The question here is which of 14 crystals of space group I4/mmm has an elastic constant C13 of 162 GPa, within 4 GPa. The elastic constant C13 is calculated with PBEsol in the unnamed code, for one candidate at a time.

For each of the candidates, the formation energy has been determined in previous calculations. The values are as follows.

| candidate | formation energy (eV/atom) |
|---|---|
| Nb2Ru | −0.172 |
| ThRu2Si2 | −0.961 |
| Ti3MoC4 | −0.759 |
| ThOs2Ge2 | −0.452 |
| TiW2 | −0.061 |
| Ca4As2O | −1.760 |
| Sc2Ga4FeGe2 | −0.523 |
| Zr4CN3 | −1.718 |
| ThRu2Ge2 | −0.707 |
| Nb2VCN2 | −0.955 |
| Ti2TaW5 | −0.035 |
| AlCu8 | −0.088 |
| Ti2Ta3 | 0.090 |
| InPd3 | −0.462 |

In earlier results for crystals of space group I4/mmm, the formation energy and the elastic constant C13 have mostly risen together, so that a higher formation energy points to a higher elastic constant C13. This serves as a guide for the search. We begin with Zr4CN3, for which the calculation gives 108 GPa. To raise the result, a crystal with a higher formation energy is chosen, namely Nb2VCN2 at −0.955 eV/atom, and it yields 89 GPa. The result for Nb2VCN2 has moved away from the target, against the rule of thumb, so the formation energy cannot be all that counts. The search nevertheless goes on. Since the result falls short of the target, we turn to a higher formation energy and take Ti2TaW5, with −0.035 eV/atom, which gives 203 GPa. Joining the last two results by a straight line suggests a formation energy of about −0.366 eV/atom for the target. Among the crystals not yet calculated, ThOs2Ge2, with −0.452 eV/atom, lies nearest, and its result is 141 GPa. The last two results, read as a straight line, place the target at a formation energy of about −0.311 eV/atom. This points to Nb2Ru, the nearest of the remaining candidates at −0.172 eV/atom, which gives 163 GPa. That agrees with 162 GPa within the tolerance, so this crystal is the one we were looking for.